Among 12 crystals of space group P6_3/mmc that contain titanium, a crystal is sought whose elastic constant C13 is 50.50 GPa, within 3.00 GPa. Each candidate is calculated in turn with PBEsol, using the unnamed code.

Values of formation energy from prior calculations are available for all candidates:

```
candidate  formation energy (eV/atom)
Ti2InGe                         -0.27
Ti2SiN                          -1.37
Ti2In                           -0.16
Ti3GaN2                         -1.53
Ti3AlC2                         -0.85
LiTi2                            0.42
ScTi2N                          -0.97
HfTiSi                          -0.63
TiAlMo2C2                       -0.54
Ti3Al3C5                        -0.51
Ti3AlN2                         -1.51
Ti2Zn                           -0.11
```

The choice is guided by earlier results for crystals of space group P6_3/mmc that contain titanium: in these, a higher formation energy mostly accompanies a lower elastic constant C13.

The search begins with HfTiSi. Its elastic constant C13 is calculated as 82.87 GPa.

This is too high, so a crystal with a higher formation energy is taken next: Ti2Zn, whose formation energy is -0.11 eV/atom. It gives 63.88 GPa.

Drawing a straight line through the two latest results gives a formation energy of about 0.26 eV/atom. LiTi2, with 0.42 eV/atom, is closest among those left and yields 52.05 GPa.

This crystal is the one sought, and the search ends here.